To find which of 8 crystals that contain cadmium has a volume per atom of 22.10 Å³ within 0.50 Å³, candidates are calculated one at a time with r2SCAN in GPAW 26.7.0. The candidates and their known mean atomic mass are as follows:

| candidate | mean atomic mass (u) |
|---|---|
| Cd2Hg2SeS3 (P3m1) | 100.1 |
| CdAg2GeTe4 (Fmm2) | 113.9 |
| CdSnS2 (P4/mmm) | 73.8 |
| Li2InCd (F-43m) | 60.3 |
| Cd3TeS2 (P3m1) | 88.2 |
| Li2CdSi (P-6m2) | 38.6 |
| LiAlCd2Te4 (I-42m) | 96.1 |
| CdCuAgGeTe4 (C2) | 108.4 |

The choice is guided by a trend seen in earlier results for crystals that contain cadmium: those with a higher mean atomic mass mostly show a larger volume per atom.

The search starts with Li2CdSi, whose volume per atom comes out as 18.26 Å³. To bring the value up, a crystal with a higher mean atomic mass is chosen: Li2InCd, at 60.3 u. It gives 18.92 Å³. Since the value is too low, the search turns to a higher mean atomic mass, choosing CdSnS2 (73.8 u). It gives 22.17 Å³. That matches the target of 22.10 Å³, and the search stops with this crystal.